Among 12 crystals of space group R-3m, the search is for a crystal with a density of 10.0 g/cm³, allowing 0.4 g/cm³. Each candidate's density is computed in turn with PET-OMat-S in UPET 0.3.1. Each candidate's mean atomic mass is known from the outset and appears in the table below.

| candidate | mean atomic mass (u) |
|---|---|
| TiSnC2 | 47.65 |
| PrCuO2 | 59.11 |
| MnNi2Pt | 91.85 |
| IrRu3 | 123.86 |
| B | 10.81 |
| Y4MgScRh2 | 78.84 |
| Al3Ir | 68.29 |
| AuIrSe2 | 136.78 |
| Ti4MoC5 | 34.75 |
| AgSbTe2 | 121.21 |
| CaP2C | 28.51 |
| ZrNiSi4 | 43.71 |

In crystals of space group R-3m, as earlier calculations show, a higher mean atomic mass mostly coincides with a higher density. The search takes this tendency as its guide.

Calculated first, AgSbTe2 has a density of 7.0 g/cm³. The last result lies below the target, which points to a crystal with a higher mean atomic mass. AuIrSe2, at 136.78 u, produces 9.9 g/cm³. This crystal is therefore the one sought, and the search ends here.